Goal: find the biaxial strain in the (100) plane at which the volume per atom of CuAuPdSn (Pmm2) reaches 16.68 Å³, within 0.03 Å³. We run PBE calculations in SIESTA. We can run the calculations only at -3.6, -2.4, -1.2 and 0 %.

First run at −1.2 %: 16.85 Å³. So far the value is too high, and stretching a crystal usually gives it more volume. This points to −3.6 % as the next setting. It gives 16.49 Å³. A straight line through the last two runs reaches the target at about −2.3 %. The nearest available setting is −2.4 %, and it gives 16.67 Å³. This is within the tolerance, so the search stops here.

Below, every run from this note appears in the order of execution.

| strain (%) | volume per atom (Å³) |
|---|---|
| −1.2 | 16.85 |
| −3.6 | 16.49 |
| −2.4 | 16.67 |